## Finding the strain along [100] under uniaxial stress that gives W2Mo2Te5S3 (Pm) a set band gap

The aim is to find the strain along [100] under uniaxial stress that gives W2Mo2Te5S3 (Pm) a band gap of 1.06 eV, to within 0.01 eV. We run calculations with HSE06@PBE in GPAW 26.7.0 to find it. The crystal structures were relaxed with r2SCAN+D3(BJ) before these calculations. Only the following settings are possible for the runs: -1.5, -0.75, 0, +0.75 and +1.5 %.

We begin with a run at 0 %. It gives 1.15 eV. The value is too high. With only one run, we do not know which direction helps. We try -0.75 % next and get 1.20 eV. A straight line through the last two runs reaches the target at about +1.35 %. The nearest setting we can use is +1.5 %. It gives 1.05 eV. So the target of 1.06 eV is met within the tolerance. It took three runs.